### Screening crystals with the fluorite structure by lattice parameter a

Which of these 13 crystals with the fluorite structure has a lattice parameter a of 5.3545 Å, give or take 0.1000 Å? We work through them one by one with rSCAN runs in VASP. We already have the mean atomic mass for all candidates, listed here:

\begin{tabular}{lr}
\hline
candidate & mean atomic mass (u) \\
\hline
CaCl2 & 37.0 \\
PbCl2 & 92.7 \\
HgF2 & 79.5 \\
TiO2 & 26.6 \\
NiGe2 & 68.0 \\
RuSi2 & 52.4 \\
SrCl2 & 52.8 \\
LaN2 & 55.6 \\
NiSi2 & 38.3 \\
MgF2 & 20.8 \\
LaI2 & 130.9 \\
BaCl2 & 69.4 \\
LaH2 & 47.0 \\
\hline
\end{tabular}

Earlier results for crystals with the fluorite structure show that those with a higher mean atomic mass mostly have a larger lattice parameter a, which helps pick the next candidate.

1. Starting with NiGe2: 5.6786 Å.
2. The last result is above the target, so the search moves to a lower mean atomic mass. LaN2, with 55.6 u, gives 5.8231 Å.
3. That went the wrong way for LaN2. Mean atomic mass clearly isn't the whole story, but the search goes on. Since the value exceeds the target, the next candidate is NiSi2, whose mean atomic mass is lower at 38.3 u. Its result is 5.3820 Å.

NiSi2 does it, with 5.3820 Å. That is three runs in total.